## Which of the crystals of space group P-6m2 has the required Drude plasma energy

Which of 13 crystals of space group P-6m2 has a Drude plasma energy of 2.36 eV, within 0.20 eV? To answer this, we calculate the Drude plasma energy of one candidate after another with PBEsol in Quantum ESPRESSO 7.5.

We begin from the values of volume per atom found in earlier calculations, which are given for each candidate in the table.

| candidate | volume per atom (Å³) |
|---|---|
| Nb2MoCN2 | 10.55 |
| NiPtRu2 | 13.14 |
| CuRu3 | 13.02 |
| RhRu3 | 13.37 |
| PtIr3 | 14.35 |
| TiTa2CN2 | 10.51 |
| TiWN2 | 9.74 |
| TiMoN2 | 9.65 |
| Nb2VCN2 | 10.11 |
| PtRu3 | 13.74 |
| Ta2WCN2 | 10.62 |
| IrRu3 | 13.49 |
| HfTiN2 | 10.38 |

Earlier results for crystals of space group P-6m2 show that those with a larger volume per atom mostly have a higher Drude plasma energy as well. This guides the choice of the next candidate.

For RhRu3, the first candidate, the Drude plasma energy is found to be 7.50 eV. Too high a value calls for a smaller volume per atom. The next candidate is TiMoN2, at 9.65 Å³, and it yields 2.19 eV. This meets the requirement, and the search is complete after two runs.